For V2GaN (P6_3/mmc), the strain along [0001] under uniaxial stress is sought at which the uniaxial stress equals -3.911 GPa, within 0.400 GPa. Calculations with PBE, carried out in Quantum ESPRESSO, provide the answer. It should be understood that results can be obtained solely at -2, -1, +1 and +2 %.

The search begins at -1 %, where the value obtained is -2.013 GPa.
The value obtained so far is too high. Since more stretching needs more tensile stress, the next run is made at -2 %, which gives -4.050 GPa.
This value lies within the tolerance, so no further runs are needed.